This report tracks a search among 14 crystals that contain niobium for an elastic constant C33 of 169 GPa within 10 GPa, using PET-OMat-S in UPET 0.3.1, one candidate per run. The formation energy of each candidate is known from earlier calculations:

| candidate | formation energy (eV/atom) |
|---|---|
| TaNbNi6 (P4/mmm) | -0.173 |
| Ti2Nb2VN5 (I4mm) | -1.272 |
| Nb2CoNi2Si4 (P3m1) | -0.211 |
| HfTiNb2C4 (R3m) | -0.743 |
| TaNbCrN3 (P3m1) | -0.774 |
| Ta2Nb3N5 (P-6m2) | -1.173 |
| TaNb2VN4 (R3m) | -0.952 |
| TaNbRh6 (P4/mmm) | -0.557 |
| Zr2NbCN2 (P3m1) | -1.346 |
| HfNbRuN3 (P3m1) | -0.754 |
| TaNbMoP3 (P3m1) | -0.845 |
| TiNb2Cu6Pt (P4mm) | -0.075 |
| TiNbH4 (R-3m) | -0.382 |
| NbWSi3Ge (P4mm) | -0.312 |

Among crystals that contain niobium, a higher formation energy has mostly gone with a lower elastic constant C33 in earlier results, and the choice follows this.

Run 1, Ta2Nb3N5: 773 GPa. Above target. The next candidate, TiNb2Cu6Pt, has a higher formation energy of -0.075 eV/atom and gives 167 GPa. With the target, 169 GPa, met, this is the crystal sought. The search ends after two runs.